## Which share of Ti replaced by Hf yields the wanted lattice parameter b in Ti3WO8 (C222)

At what share of Ti replaced by Hf does the lattice parameter b of Ti3WO8 (C222) reach 10.16 Å, within 0.03 Å? Calculations with PBEsol in VASP answer this. Only 0, 33.3, 66.7 and 100 % are open to calculation.

The first run, at 66.7 %, gives 10.04 Å.

The value is too low. One run cannot tell the direction. We try 33.3 % next and get 9.86 Å.

A linear estimate from the last two points gives about 89 %. We run the closest available setting, 100 %, and get 10.16 Å.

The target is 10.16 Å, and this result lies within the tolerance. We stop here.